To find the strain along [001] under uniaxial stress at which NaCl (rock salt) has a band gap of 4.99 eV (within 0.01 eV), I did a series of PBEsol runs with Quantum ESPRESSO. I should mention that I'm limited to -1, 0, +1 and +2 %, and runs at any other setting aren't possible.

A first calculation at +2 % came out at 4.96 eV. The opening run took the setting at one limit of the range and fell short. Every remaining candidate therefore lay on one side, and 0 % came next, giving 5.02 eV.

Going by a straight line through the two most recent runs, the target should lie near +1.0 %. I used the nearest available setting, +1 %, which gave 4.99 eV. So +1 % does the job, giving 4.99 eV against the target of 4.99 eV, and it took three runs.